At which pressure does the lattice parameter c of AlGaIn2As4 (P3m1) equal 13.3498 Å, within 0.0200 Å? The question is answered by PBEsol calculations in VASP 6.6.1. Results may be obtained at 0, 1.5, 3 and 6 GPa, but not at intermediate or other settings.

A first calculation at 0 GPa gives a value of 13.6805 Å. At this stage the result was too high. It is known that pressure usually shortens the lattice parameters. Accordingly, the search moved to 1.5 GPa, where the calculated value was 13.5755 Å.

The straight line through the two most recent points crosses the target at about 4.7 GPa. A run at 6 GPa, the nearest available setting, gives 13.3438 Å. This satisfies the tolerance. In total the search comprised three runs.